**Target longitudinal speed of sound of GaAs (zinc blende): search over pressure**

The pressure at which the longitudinal speed of sound of GaAs (zinc blende) comes to 4.847 km/s, within 0.030 km/s, is sought. Calculations were performed with PET-OMAD-S in UPET. No settings other than 0, 2, 4 and 6 GPa were considered in the calculations.

The first run, at 0 GPa, gives 4.639 km/s. The extreme setting used first gave too low a value. Consequently, only the settings on one side were left to be tried, and the run with 2 GPa followed, yielding 4.774 km/s. A linear estimate through the last two results gives about 3.1 GPa. The closest available setting, 4 GPa, is used next and yields 4.908 km/s. Between the neighbouring settings 2 GPa and 4 GPa the result passes through the target 4.847 km/s, but neither setting gives a value within the tolerance. A straight line through the two results meets the target at about 3.1 GPa. The closer setting is 4 GPa, with 4.908 km/s.